Which biaxial strain in the (0001) plane gives Zn2SeS (P3m1) a mean nearest-neighbour distance of 2.376 Å, within 0.001 Å? Runs with Stillinger-Weber in LAMMPS are carried out until this is settled. Only the settings -1, 0, +1 and +2 % can be used in the calculations.

The run at 0 % serves as a starting point and gives 2.382 Å. Because the current value is too high and stretching a crystal usually moves its atoms apart, the setting is moved accordingly. The run at −1 % gives 2.376 Å. This result lies within the tolerance of the target, and the search ends here.